**Finding a target electron affinity among films with (11-20) faces**

The search covers 10 films with (11-20) faces. Target: an electron affinity of 1.11 eV, within 0.06 eV. Each run is one PBE+D3(BJ) calculation in SIESTA for one candidate. Before these calculations, the structures had been relaxed with r2SCAN.

We already know the band gap of every candidate from earlier calculations. Here they are.

```
candidate	crystal structure	film	band gap (eV)
NaBiS2(11-20)	R-3m	8.1 Å	1.863
InB3Sb2P2(11-20)	R3m	9.3 Å	0.405
CaAgAs(11-20)	P6_3/mmc	4.4 Å	0.667
CaClF(11-20)	P6_3/mmc	5.9 Å	5.176
GaAlAs2(11-20)	R3m	12.2 Å	1.032
In3AsP2(11-20)	P3m1	4.3 Å	1.841
CsCd4P3(11-20)	R-3m	6.5 Å	0.354
Al2AsP(11-20)	R3m	5.9 Å	0.338
CaSb2O6(11-20)	P-31m	5.3 Å	2.341
MgZnSe2(11-20)	P3m1	6.2 Å	2.778
```

In films with (11-20) faces, band gap and electron affinity mostly move in opposite directions: a larger band gap goes with a smaller electron affinity. Earlier results show this, and we use it here. The search begins with CsCd4P3(11-20), which gives 3.46 eV. Since the result is too high, we choose a crystal with a larger band gap. This is MgZnSe2(11-20), at 2.778 eV. Its result is 3.20 eV. Above the target. Next candidate: CaClF(11-20), with a larger band gap of 5.176 eV. Result: 1.15 eV. That matches the target. The search stops here.